**Finding the strain along [001] under uniaxial stress that gives BP (zinc blende) its desired phonon-limited hole mobility at 300 K along the stress**

The aim here is to find the strain along [001] under uniaxial stress at which BP (zinc blende) attains a phonon-limited hole mobility at 300 K along the stress of 2368.36 cm²/(V s), to within 80.00 cm²/(V s). The answer comes from calculations with PBEsol, run in Quantum ESPRESSO. Mobilities combine HSE06 bands (VASP) with GGA electron–phonon couplings (Quantum ESPRESSO). Within this study, a crystal can be computed at 0, +0.8, +1.6 and +2.4 % only.

The first run, at 0 %, gives 1025.25 cm²/(V s). With the extreme setting of the first run giving too low a result, every remaining candidate lay on a single side of it. Of these, +0.8 % was tried next, and the calculation returned 1770.73 cm²/(V s). On a linear estimate from the last two runs, the target lies near +1.44 %. The nearest setting on offer is +1.6 %, with a result of 2373.18 cm²/(V s). The result falls within the tolerance, which concludes the search.